**Mean nearest-neighbour distance of CrSBr (single layer) as a function of share of S replaced by O**

The aim here is to find the share of S replaced by O at which CrSBr (single layer) has a mean nearest-neighbour distance of 2.261 Å, give or take 0.006 Å. Each run uses PBEsol in VASP 6.6.1. The available settings are limited to 0, 25, 50, 75 and 100 %.

Run one is at 75 % and comes out at 2.172 Å. The result falls short of the target. To see which way to go, a second run at 25 % follows, giving 2.281 Å. The target lies between the results at 25 % and 75 %, so the next run is at 50 %, between the two. It gives 2.265 Å. This is close enough to 2.261 Å, and the search ends. For exactly 2.261 Å, interpolating between the runs gives a setting of about 51.1 %.